## Screening of crystals of four elements for a target Young's modulus

The Young's modulus of 10 crystals of four elements is computed candidate by candidate at the PBEsol level in the unnamed plane-wave code until a value of 54 GPa within 10 GPa is obtained. The mean nearest-neighbour distance of each candidate, as known from earlier calculations, is listed in the following table.

```
candidate    structure  mean nearest-neighbour distance (Å)
Sc3Al2InN6          Cm                               2.1383
Li2Al2SeS3          C2                               2.3163
Mg2ZnCd2Te5        R3m                               2.7421
Mg2Zn3TeSe4        R3m                               2.4927
Hf2TiC2N         P-3m1                               2.2277
Y2Sc5AlN8       P4/mmm                               2.1918
Zn2GaAgS4        I-42m                               2.3194
BaMgAgGe2        I-4m2                               2.7958
ZrHfGe2O8        I-4m2                               1.8124
AlGaIn2O6           Cm                               1.9352
```

Earlier results for crystals of four elements show that a larger mean nearest-neighbour distance mostly goes with a lower Young's modulus, and this trend is used to guide the choice of candidates.

A value of 349 GPa is obtained for Sc3Al2InN6, the first candidate. The value exceeds the target, so a candidate with a larger mean nearest-neighbour distance is chosen. For Mg2ZnCd2Te5 (2.7421 Å), 38 GPa is obtained. A smaller mean nearest-neighbour distance is sought next because the value is too low, and Zn2GaAgS4, with a mean nearest-neighbour distance of 2.3194 Å, gives 76 GPa. A straight line through the last two results places the target at a mean nearest-neighbour distance of about 2.5641 Å. Of the remaining candidates, Mg2Zn3TeSe4 (2.4927 Å) lies closest and gives 49 GPa. This result is within the tolerance, so this crystal was identified as the one sought.